**Thickness of a film with (11-20) faces needed for a given mean nearest-neighbour distance in AlInP2 (R3m)**

Goal: find the thickness of a film with (11-20) faces at which the mean nearest-neighbour distance of AlInP2 (R3m) reaches 2.3897 Å, within 0.0010 Å. Calculations with PET-MAD-S 1.6+D3(BJ) in UPET. We can compute at 4, 8.1, 12.1 and 16.2 Å, and at no setting in between.

At 12.1 Å the result is 2.3855 Å. The value is below target. To find the direction, a second run at 8.1 Å gives 2.3794 Å. Wrong direction. Switching to 16.2 Å gives 2.3892 Å. At 16.2 Å the result, 2.3892 Å, meets the target of 2.3897 Å.